## Search for a target minimum direct gap among crystals that contain arsenic

Among 13 crystals that contain arsenic, the one with a minimum direct gap of 2.327 eV, within 0.100 eV, is sought. Candidates are calculated one after another with mBJ, using VASP 6.6.1. The crystal structures were relaxed beforehand with PBE, a different method from the one used for these values. The candidates and their known mean atomic mass are listed below.

```
candidate,mean atomic mass (u)
Ga2AsP (P-4m2),61
Ga2InAs2P (P3m1),73
GaAsO4 (P3_121),35
RbCd2AsSe (I-4m2),93
Ga3InAs4 (P-43m),78
Al4As3P (Amm2),45
GaAl3As4 (Pm),56
Ga6SbAs4P (R3),73
Al5As2P3 (I-4m2),38
Zn2As2O7 (C2/m),36
Ga4As3P (I-42m),67
Ga3SbAs2 (P3m1),80
LiZr2AsO6 (P4/mmm),36
```

For crystals that contain arsenic, a higher mean atomic mass has in earlier results usually been accompanied by a smaller minimum direct gap. The next candidate was selected accordingly. The first candidate is Ga6SbAs4P, with a calculated minimum direct gap of 1.082 eV. The result lies below the target, so GaAl3As4, whose mean atomic mass is lower at 56 u, is calculated next. It yields 1.810 eV. The straight line through the two latest results indicates a mean atomic mass of about 44 u. Among those left, Al4As3P, at 45 u, is nearest. It yields 2.193 eV. By a straight line through the last two points, the target corresponds to a mean atomic mass of about 41 u. Al5As2P3, with 38 u, is the closest of the remaining crystals and gives 2.313 eV. This crystal is therefore the one sought.